Matching a target longitudinal speed of sound within crystals of space group I4mm that contain cobalt

The task is to find, among 9 crystals of space group I4mm that contain cobalt, one with a longitudinal speed of sound of 5.70 km/s within 0.04 km/s. Each candidate is calculated in turn with PBEsol in VASP 6.6.1. For all candidates, the mean atomic mass is given below:

| candidate | mean atomic mass (u) |
|---|---|
| AlCoRu | 62.3 |
| CoNiCu | 60.4 |
| CoNiPd | 74.7 |
| AlCoAg | 64.6 |
| MnFeCo | 56.6 |
| FeCoNi | 57.8 |
| CoNiPt | 104.2 |
| AlCoCu | 49.8 |
| TiAlCo | 44.6 |

Among crystals of space group I4mm that contain cobalt, a higher mean atomic mass has mostly gone with a lower longitudinal speed of sound in earlier results, so the search uses this as a guide. The search begins with AlCoAg, which gives 5.41 km/s. That is too low, so a crystal with a lower mean atomic mass comes next: MnFeCo, with a mean atomic mass of 56.6 u. It gives 5.69 km/s. This is the crystal that was looked for, so the search ends here.